For Al4C3 (R-3m), the biaxial strain in the (0001) plane giving an electronic permittivity of 8.4, within 0.1, was sought. The runs used PBEsol in VASP. Runs were available for -1.5, 0, +1.5 and +3 %, and only for these.

The first run, at 0 %, gave 8.1. A second run was made at +1.5 %, because the value was too low and one run did not show the direction. This run gave 8.2.

The direction was right but the target was not yet reached, so a run at +3 % followed, giving 8.4. The search ended here, since the result was within the tolerance.